Sought here is the biaxial strain in the (0001) plane that gives HfNb4C5 (R-3m) a density of 8.80 g/cm³ within 0.02 g/cm³. The values come from MACE-MPA-0 in MACE 0.3.16. Runs are possible only at -1.2, 0, +1.2 and +2.4 %.

With 0 % as the starting point, the value is 8.73 g/cm³.

So far the result is too low. Because stretching a crystal usually lowers its density, the search turns to -1.2 %. The run there gives 8.85 g/cm³. Outcome: no setting qualifies. The target, 8.80 g/cm³, sits between the results for the adjacent settings -1.2 % and 0 %, and both miss the tolerance. Best is -1.2 %, at 8.85 g/cm³. A linear estimate places the target near -0.7 %.